# The biaxial strain in the (110) plane that gives BeO (P4_2/mnm) a chosen band gap

Calculations with r2SCAN, run in the unnamed code, were used to find the biaxial strain in the (110) plane that brings the band gap of BeO (P4_2/mnm) to 7.63 eV, allowing a deviation of 0.06 eV. Calculations for this entry are available only at 0, +1.5, +3 and +4.5 %.

The opening run is made at 0 % and comes out at 8.09 eV. Too high at the extreme setting, so the next run moves inward. At +3 % the result is 7.52 eV. The results at 0 % and +3 % enclose the target. The run at +1.5 %, which lies between them, comes out at 7.81 eV. Although +1.5 % and +3 % are adjacent settings whose results enclose the target of 7.63 eV, neither falls within the tolerance, so the search finds no match. Of the two, +3 % comes closest at 7.52 eV. A linear interpolation between them suggests the target would be reached near +2.4 %.